Finding the share of C replaced by Si that gives NbC (rock salt) a chosen volume per atom

For NbC (rock salt), the question is which share of C replaced by Si brings the volume per atom to 17.206 Å³, within 0.300 Å³. Runs with PBE in Quantum ESPRESSO settle it. We are restricted to the settings 0, 50, 75 and 100 %, since these are the only ones for which calculations can be run.

The search starts at 0 %, where the calculation gives 11.261 Å³.
Because the opening run used a setting at the end of the range and fell short, every remaining candidate lies on a single side of it. We take 50 % next and obtain 14.170 Å³.
Continuing in the same direction to 75 %, since the last step fell short, we find 15.622 Å³.
The last step went the right way but not far enough, so the next run is made further on, at 100 %. It gives 17.023 Å³.
With this result inside the tolerance, the search is complete. It took four runs.

The table below lists every run described above, in the order in which it was made.

\begin{tabular}{lr}
\hline
share replaced (\%) & volume per atom (Å³) \\
\hline
0 & 11.261 \\
50 & 14.170 \\
75 & 15.622 \\
100 & 17.023 \\
\hline
\end{tabular}